I wanted to find the pressure at which TiAl (P4/mmm) has a change in volume per atom of -3.2 %, give or take 0.2 %, and used PBE in CP2K 2026.2 to get there. I can only run the calculations at 2, 4, 6 and 8 GPa, so the answer has to come from one of those settings.

First I tried 8 GPa. That gives -6.1 %.

A run at one limit of the range gave a value that is too low. The search can only move inward from there. Next comes 4 GPa, with a result of -3.3 %. Since this is within the tolerance, I ended the search here.